**MnFe2Ni3 (P4/mmm): choosing the biaxial strain in the (001) plane to reach a target maximum atomic spin moment**

Using LDA in VASP 6.6.1, we look for the biaxial strain in the (001) plane at which the maximum atomic spin moment of MnFe2Ni3 (P4/mmm) equals 2.10 μB to within 0.01 μB. We can run the calculation at -1.6, -0.8, 0 and +0.8 %, and at no other setting.

Our starting point is 0 %, which gives 2.13 μB. This is too high, and one run does not tell us which way to go, so a second run is made at +0.8 %. It gives 2.17 μB. From the last two runs, a linear estimate gives about −0.60 %. At −0.8 %, the nearest available setting, the result is 2.10 μB. This is within the tolerance, so the search ends here.

For reference, every run is collected in the following table in the order it was carried out.

| strain (%) | max. spin moment of an atom (μB) |
|---|---|
| 0 | 2.13 |
| 0.8 | 2.17 |
| −0.8 | 2.10 |